The task is to find the biaxial strain in the (001) plane at which Ni11Ge2Te4 (P4mm) has a mean nearest-neighbour distance of 2.521 Å, to within 0.001 Å. Calculations with rVV10, run in the unnamed plane-wave code, are used for this. Calculations are available only at the following settings: -1, 0, +1 and +2 %.

We begin at 0 %, which yields 2.530 Å. This is too high. One run does not show which direction to take, so a second run is made at +2 %, giving 2.521 Å. This is within the tolerance, so the search ends.